# The density of Ni2PdPtGe4 (Pm) as a function of the share of Ge replaced by Si

Calculations with SIESTA 5.4.2, using PBEsol, are employed to determine the share of Ge replaced by Si at which the density of Ni2PdPtGe4 (Pm) equals 8.66 g/cm³ to within 0.09 g/cm³. Calculations are, however, available only at 0, 25, 50, 75 and 100 %, so the answer must be drawn from these settings alone.

The calculation at 0 % returns 10.00 g/cm³. 50 % is taken next, because the first run, made at the outermost setting, returned a value that was too high and so left only one direction open. The value at 50 % is 9.17 g/cm³.

A linear estimate from the last two points places the target near 81 %, so the next run is at 75 %, the closest setting available. It gives 8.72 g/cm³. This falls within the tolerance, and the search concludes after three runs.